Among 13 crystals that contain antimony, one with an effective hole mass of 0.906 mₑ within 0.030 mₑ is sought. TPSS calculations in VASP treat one candidate at a time. The crystal structures were relaxed beforehand with r2SCAN.

The table lists the band gap of every candidate, taken from earlier calculations.

| candidate | band gap (eV) |
|---|---|
| Al5InSb2As4 (Pm) | 0.757 |
| Al5InSb5As (Pm) | 0.853 |
| TaNb2SbO10 (Pm) | 1.559 |
| Al2Ga3Sb5 (C2) | 0.742 |
| Al5Ga3Sb7As (P1) | 0.435 |
| Al2Ga2SbAs2P (Ama2) | 0.826 |
| Al2B3Sb5 (C2) | 0.692 |
| Al5Ga3Sb3As5 (Cm) | 0.416 |
| Al5Ga3Sb8 (Cm) | 0.554 |
| Al5Ga3Sb2As6 (Cm) | 0.822 |
| Al5InSbAs5 (Pm) | 1.025 |
| NaSbO2 (C2/c) | 1.467 |
| Al8SbAs4PN2 (Fmm2) | 0.558 |

Among crystals that contain antimony, a larger band gap has mostly gone with a larger effective hole mass in earlier results. The choice of the next candidate relies on this, within crystals that contain antimony only.

A first calculation for Al5Ga3Sb2As6 yields 0.164 mₑ. This is too low, so a crystal with a larger band gap is next: NaSbO2, with 1.467 eV. It gives 0.918 mₑ. The value lies within the tolerance, so this crystal is the answer to the search.